Which of 10 crystals that contain selenium has a minimum direct gap of 0.996 eV, to within 0.050 eV? The minimum direct gap is obtained candidate by candidate from PBEsol calculations in SIESTA 5.4.2. Before these calculations, the structures had been relaxed using r2SCAN.

Already known for all candidates is the mean atomic mass, shown in the table below.

```
candidate   structure  mean atomic mass (u)
Cd2SeS           P3m1                  84.0
Sc2GaInSe6         R3                  74.8
Na3AsSe3          R3c                  54.4
Zn8Te7Se         Pmm2                  93.5
Ca3SiSe          Imma                  45.5
Pb2SeS         P4/nmm                 131.4
Zn2SeS           P3m1                  60.4
Ge3Te2Se         C2/m                  92.0
Pb4SeS3          Pmmm                 125.5
Cd8Te7Se         Pmm2                 117.0
```

Earlier results for crystals that contain selenium show that those with a higher mean atomic mass mostly have a smaller minimum direct gap. This trend guides the choice of candidates. The search begins with Pb4SeS3, whose minimum direct gap comes out as 0.347 eV. Since the result is too low, Ge3Te2Se is chosen next for its lower mean atomic mass (92.0 u). Its calculation yields 0.268 eV. Contrary to the guide, the result for Ge3Te2Se lies further from the target. The mean atomic mass alone does not decide the outcome, so the search proceeds. A result below the target calls for a crystal with a lower mean atomic mass. The next candidate, Na3AsSe3 (54.4 u), gives 1.899 eV. A straight line through the last two results places the target at a mean atomic mass of about 75.2 u. Of the remaining candidates, Sc2GaInSe6 comes closest (74.8 u) and gives 1.015 eV. With its result inside the tolerance, this crystal is the one sought, and no further candidates are examined.